The density of La2AlRuO6 (P4/mmm) should reach 7.48 g/cm³ within 0.02 g/cm³. The pressure is varied to find the point. Method: PBEsol, program: GPAW. Calculations can be done for 0, 3, 6 and 12 GPa and for no other settings.

Starting point: 0 GPa. Result: 7.29 g/cm³. The result is too low. From physics, pressure raises the density. That points to 3 GPa as the next setting. 3 GPa gives 7.39 g/cm³. Drawing a straight line through the two latest runs points to about 5.7 GPa. So the next run is at 6 GPa, which gives 7.48 g/cm³. The target was 7.48 g/cm³. This result is within the tolerance. No further runs are needed.

The runs described so far are collected in the table below, first to last.

| pressure (GPa) | density (g/cm³) |
|---|---|
| 0 | 7.29 |
| 3 | 7.39 |
| 6 | 7.48 |